At what pressure does the volume per atom of SiC (wurtzite) come to 10.094 Å³, within a tolerance of 0.010 Å³? Calculations with PBEsol in VASP are used to find out. For this question the available runs cover 0, 2, 4 and 6 GPa only.

The first run, at 0 GPa, gives 10.357 Å³. So far the result is too high. It is known that pressure lowers the volume per atom, so 2 GPa is the natural next step, and it gives 10.265 Å³. A straight line through the last two runs reaches the target at about 5.7 GPa. The nearest available setting is 6 GPa, which gives 10.094 Å³. This meets the target of 10.094 Å³ within the tolerance, and the search is complete.